We search for the pressure at which the lattice parameter a of Na2SeO (P-6m2) reaches 4.19 Å within 0.02 Å, using PET-MAD-S 1.6 calculations in UPET. The available settings are limited to 0, 2.5, 5 and 10 GPa.

Our starting point is 0 GPa, with a result of 4.23 Å. So far the result is too high. From physics, pressure usually shortens the lattice parameters. This points to 5 GPa, and the run gives 4.07 Å. Since the results at 0 GPa and 5 GPa bracket the target, we calculate at 2.5 GPa in between and obtain 4.14 Å. Between 0 GPa and 2.5 GPa, two adjacent settings, the result passes the target of 4.19 Å, but neither run lands within the tolerance. We report 0 GPa as the closest, with 4.23 Å. Linear interpolation places the target at about 1.1 GPa.